The density of 10 crystals of two elements is not yet known. One with 9.77 g/cm³, within 0.20 g/cm³, is wanted. They are calculated one at a time with PBE in VASP. Known beforehand is the mean atomic mass of every candidate:

```
candidate	structure	mean atomic mass (u)
Mo2Sn3	Pm-3m	109.6
TlTe3	Fm-3m	146.8
Ge2S	R3m	59.1
AlCu6	Pm-3m	58.3
PtSb2	CdI2 type	146.2
Be7S	P-43m	11.9
SrNb	Pmm2	90.3
RbBr	P6_3/mmc	82.7
In5Sb	P4/mmm	116.0
GaSb5	P6/mmm	113.1
```

The candidates are crystals of two elements. In earlier results for such crystals, a higher mean atomic mass mostly went with a higher density. This rule guides the search.

The search starts with SrNb. The result is 5.62 g/cm³.

The result lies below the target. Next is PtSb2, with a higher mean atomic mass of 146.2 u. It gives 9.80 g/cm³.

This crystal meets the target of 9.77 g/cm³. The search stops here.